## The biaxial strain in the (100) plane that gives Si2GeSnO8 (Pm) a chosen minimum direct gap

The question here is at which biaxial strain in the (100) plane the minimum direct gap of Si2GeSnO8 (Pm) reaches 3.37 eV, within 0.02 eV. It is answered with r2SCAN calculations in VASP. For this question the available runs cover -2.25, -1.5, -0.75 and 0 % only.

The search begins at 0 %, where the result is 3.15 eV.

The opening run sat at the end of the available range and fell short of the target. Only one direction is left to try, so -0.75 % follows, with a result of 3.26 eV.

A straight line through the last two runs reaches the target at about -1.50 %. The nearest available setting is -1.5 %, which gives 3.37 eV.

The value is close enough to the target of 3.37 eV, which ends the search after three runs.

All runs from the steps above are collected in the table below, kept in the order in which they were done.

| strain (%) | minimum direct gap (eV) |
|---|---|
| 0 | 3.15 |
| -0.75 | 3.26 |
| -1.5 | 3.37 |